Tuning the transverse strain of Fe2PO5 (I4_1/amd) by strain along [110] under uniaxial stress

The target is a transverse strain of -0.18 % for Fe2PO5 (I4_1/amd), within 0.04 %. We calculate with PBEsol in Quantum ESPRESSO 7.5 to locate the strain along [110] under uniaxial stress that gives it. Runs are available at -1, -0.5, +0.5 and +1 % and at no other setting.

The search begins at +1 %, which gives -0.36 %.

With the value too low, the study turns to the side that the physics favours, because a crystal that is stretched in one direction usually shrinks across it. It runs -0.5 % and obtains 0.19 %.

A straight line through the two latest points meets the target near +0.51 %. At +0.5 %, the closest available setting, we obtain -0.20 %.

This is within the tolerance, so the search ends.

The following table records all runs of this study in the sequence in which we perform them.

```
strain (%)  transverse strain (%)
1                           -0.36
-0.5                         0.19
0.5                         -0.20
```